Screening crystals of space group C2 by formation energy

Which of 11 crystals of space group C2 has a formation energy of −1.2314 eV/atom, within 0.0500 eV/atom? We calculate the formation energy for one candidate at a time, with PBE in VASP 6.6.1.

For each candidate, earlier calculations provide the mean nearest-neighbour distance. We list these values below.

```
candidate   mean nearest-neighbour distance (Å)
Zn2GeO3                                    1.94
Al8Ag2PtRu                                 2.63
ScAlN2O8                                   1.47
Sc3Ga2InN6                                 2.18
ZnCdP2O7                                   1.66
Al3B5N8                                    1.54
Ta3Si4Ge2                                  2.60
Mg10GaTl                                   3.09
Mg10AlTl                                   3.10
Al6SbAs2P3                                 2.44
Mg2SiSnP4                                  2.38
```

Among crystals of space group C2, a larger mean nearest-neighbour distance mostly goes with a higher formation energy, as earlier results show. This guides our next pick.

We start with Mg10GaTl. The result is −0.0274 eV/atom.

The result lies above the target. The next candidate needs a smaller mean nearest-neighbour distance. We take Zn2GeO3 (1.94 Å) and get −1.2598 eV/atom.

This is within the tolerance of the target, and the search stops after two runs.